## Reaching a target band gap in GeSnF4 (P2_1) by adjusting the pressure

The question here is at which pressure the band gap of GeSnF4 (P2_1) reaches 4.05 eV, within 0.01 eV. We answer it with r2SCAN calculations in the unnamed plane-wave code. For the geometry, we relied on structures that had already been relaxed with rVV10. The available settings are limited to 0, 1, 2 and 3 GPa.

The first calculation is done at 2 GPa. It comes out at 4.07 eV. Too high so far. To see which way the value moves, we make a second run at 3 GPa, which gives 4.05 eV. That is within the tolerance, so the search ends here.